One candidate at a time, LAK calculations in VASP give the degree of spin polarisation near the Fermi level of 8 crystals that contain indium, until one reaches 36.1 % within 2.0 %. The calculations use structures relaxed with r2SCAN. The candidates, with their known mean atomic mass:

```
candidate,structure,mean atomic mass (u)
InCoAgAu,F-43m,119.6
InNi3Au3Sn,Pmm2,125.1
Mn4In5Ni,P4/mmm,85.3
Mn4AlInB4,Cmmm,40.5
AlInFe4B4,Cmmm,40.8
InCo2,P6_3/mmc,77.6
Sc2TiInO6,R3,34.9
InNi3Pd3Sn,Pmm2,91.1
```

Earlier results for crystals that contain indium show that those with a higher mean atomic mass mostly have a lower degree of spin polarisation near the Fermi level, which guides the choice.

First, InCoAgAu is calculated: 23.4 %. The result is too low. Next is Mn4In5Ni, whose mean atomic mass is lower (85.3 u), giving 44.8 %. By a straight line through the two latest results, the target lies near a mean atomic mass of 99.2 u. InNi3Pd3Sn, at 91.1 u, is nearest and gives 36.1 %. This lies within tolerance, so this crystal is the one sought.